**Finding the biaxial strain in the (0001) plane that gives Ru (hcp) a chosen product of resistivity and mean free path**

The aim here is a product of resistivity and mean free path of 4.712 ×10⁻¹⁶ Ω m² for Ru (hcp), to within 0.010 ×10⁻¹⁶ Ω m², by adjusting the biaxial strain in the (0001) plane. Each trial is a calculation with PBE in VASP. It helps to keep in mind that the calculations cover just 0, +1, +2 and +3 %, and nothing beyond these settings.

Starting at 0 %, the calculation returns 4.643 ×10⁻¹⁶ Ω m². The first run already used a setting at one end of the available range, and its result came out too low. That leaves only settings on one side to try, so the next run uses +1 %. It gives 4.707 ×10⁻¹⁶ Ω m². This result is within the tolerance, which brings the search to an end.